The question is at which strain along [111] under uniaxial stress the Drude plasma energy of Mo (bcc) reaches 8.59 eV, within 0.01 eV. I answered it with r2SCAN calculations in the unnamed plane-wave code. Runs are limited to 0, +1, +2 and +3 %, and no other settings are available.

The first setting tried is +1 %, which gives 8.64 eV. Too high. With only one point it isn't clear which way to move, so I tried 0 % next and got 8.65 eV.

Since the step went the wrong way, I tried +2 % on the other side instead, which gives 8.59 eV. Good enough, as it's inside the tolerance, and the search ends there.